This section describes a search for the share of Ti replaced by Hf that brings the lattice parameter a of Ti3VO8 (Cm) to 12.49 Å, within a tolerance of 0.04 Å. All runs used PBE in VASP. The setting can take only the values 0, 33.3, 66.7 and 100 %, and no other values were available for the calculations.

At 66.7 %, the first calculation yields 12.71 Å. This is too high, and a single run does not show in which direction to move, so a second run was made at 0 %. It gives 12.27 Å. The linear estimate based on the last two runs is about 33 %. At 33.3 %, the nearest setting available, the result is 12.49 Å. That result lies within the tolerance, so the search stops after three runs.